### The pressure needed for a target lattice parameter a in La2H2C (I-4m2)

For La2H2C (I-4m2) we search for the pressure that gives a lattice parameter a of 4.188 Å within 0.020 Å. Each run is a PBEsol calculation in Quantum ESPRESSO 7.5. Calculations can be done at 0, 2, 4, 6 and 8 GPa, and at no other setting.

Starting point: 8 GPa, which gives 3.710 Å.

The current result is too low. It helps to recall that pressure usually shortens the lattice parameters. Following that, we moved to 4 GPa, with a result of 3.954 Å.

A linear estimate from the last two runs points to about 0.2 GPa. We run at the closest available setting, 0 GPa, and get 4.185 Å.

That meets the target of 4.188 Å within the tolerance, so no further runs are needed.